We look for the biaxial strain in the (001) plane at which MgGeN2 (Pna2_1) has a maximum zone-centre phonon frequency without LO shift of 752 cm⁻¹. A deviation of up to 1 cm⁻¹ is accepted. Each run is a PBE calculation with VASP 6.6.1. Only the settings -2.25, -1.5, -0.75 and 0 % are available for runs.

We start at 0 %. The result is 746 cm⁻¹. The opening run used one end of the settings. Its value is below what we want. Only the settings on one side can help now. With -1.5 %, the result is 757 cm⁻¹. A straight line through the last two points hits the target near -0.82 %. Running at -0.75 %, the closest setting, gives 752 cm⁻¹. That is close enough to 752 cm⁻¹. We stop after three runs.